# Adjusting pressure to reach a set density for LiCd2Ge (F-43m)

Aim: find the pressure at which LiCd2Ge (F-43m) has a density of 6.839 g/cm³, within 0.020 g/cm³. Calculations with r2SCAN in GPAW. Available settings for the runs: 0, 1.5, 3 and 4.5 GPa. No other values can be run.

First run at 0 GPa: 6.522 g/cm³. With the value too low, 1.5 GPa is taken next, since pressure raises the density. Obtained: 6.692 g/cm³. The last two runs, joined by a straight line, put the target near 2.8 GPa. At 3 GPa, the nearest setting, the result is 6.848 g/cm³. The target was 6.839 g/cm³, and this result is within tolerance. Done.